At which biaxial strain in the (0001) plane does the density of K2CdSe2O6 (R-3m) equal 3.971 g/cm³, within 0.005 g/cm³? The question is answered by PET-OMat-S calculations in UPET. Calculations can be carried out only at the following settings: -1, -0.5, 0, +0.5 and +1 %.

A first calculation at 0 % gives a value of 3.919 g/cm³. At this stage the result was too low. It is known that stretching a crystal usually lowers its density. Accordingly, the search moved to −1 %, where the calculated value was 3.971 g/cm³. As this is within the tolerance of the target value, no further runs were made. The search required two runs.